## Following the volume per atom of Al (fcc) as the share of Al replaced by In changes, up to the target value

The question here is at which share of Al replaced by In the volume per atom of Al (fcc) reaches 17.83 Å³, within 0.50 Å³, and we answer it with MACE-MPA-0 calculations in MACE 0.3.16. Now, runs can be done at 0, 25, 50 and 75 %, but not at any other setting.

The first run is at 50 %, and it comes out at 21.98 Å³. That's above the target. Since one run can't tell us the direction, we add a run at 0 %, which gives 16.47 Å³. So the target lies between the results at 0 % and 50 %, and the next run goes at 25 %, in between. It gives 18.84 Å³. So 0 % and 25 % sit next to each other in the list of settings, and the target, 17.83 Å³, falls between their results, yet neither is close enough. The best we can do is 25 %, which gives 18.84 Å³. Drawing a straight line between the two results, the target would be reached at about 14 %.